Among 11 films that contain indium, we look for one with a surface energy of 0.391 J/m² within 0.030 J/m², calculating the surface energy with PET-OMAD-S in UPET 0.3.1 for one candidate at a time.

Earlier calculations give the mean nearest-neighbour distance of each candidate, as the following table lists.

| candidate | crystal structure | film | mean nearest-neighbour distance (Å) |
|---|---|---|---|
| AlIn2Sb2As(11-20) | P3m1 | 9.0 Å | 2.647 |
| InCuSe2(110) | I-42d | 6.1 Å | 2.396 |
| InBi(11-20) | NiAs type | 8.7 Å | 3.114 |
| Ga2In3P5(100) | I-4m2 | 4.1 Å | 2.393 |
| InTe(010) | C2/m | 8.8 Å | 2.849 |
| AlIn2P3(010) | Cc | 18.2 Å | 2.415 |
| Ca2In(010) | Pnma | 8.0 Å | 3.194 |
| AlIn4As5(11-20) | R3m | 8.6 Å | 2.570 |
| GaInSbAs(11-20) | P3m1 | 6.5 Å | 2.554 |
| InAuTe2(11-20) | R3m | 9.3 Å | 2.716 |
| InAlN2(010) | Pna2_1 | 16.6 Å | 1.934 |

Among films that contain indium, a larger mean nearest-neighbour distance mostly goes with a lower surface energy, according to earlier results. The search uses this to pick the next candidate.

1. The search starts at InTe(010), whose surface energy is 0.245 J/m².
2. Since the result is too low, the next candidate has a smaller mean nearest-neighbour distance. We choose InAuTe2(11-20) (2.716 Å) and obtain 0.163 J/m².
3. The rule of thumb fails for InAuTe2(11-20), whose result moves away from the target. Other factors besides the mean nearest-neighbour distance play a part. To bring the result up, we take a crystal with a smaller mean nearest-neighbour distance, namely GaInSbAs(11-20) at 2.554 Å. Its result is 0.362 J/m².

This crystal is the one the search looks for, so it ends here.